For Zr2HfS6 (P-3m1), runs with optB88-vdW in CP2K were used to locate the shear strain between [1-100] and [11-20] that gives a minimum direct gap of 1.467 eV ± 0.004 eV. Structural relaxation was carried out separately, with r2SCAN+D3(BJ), before the properties were computed. Calculations are available only at the following settings: 0, +0.75, +1.5 and +2.25 %.

At 0 %, the initial calculation yields 1.522 eV. A value that is too high at the outermost setting leaves only one direction open. This was the outcome of the first run, and the search continued with +1.5 %, which gave 1.467 eV. This value lies within the tolerance of the target, and the search stops after two runs.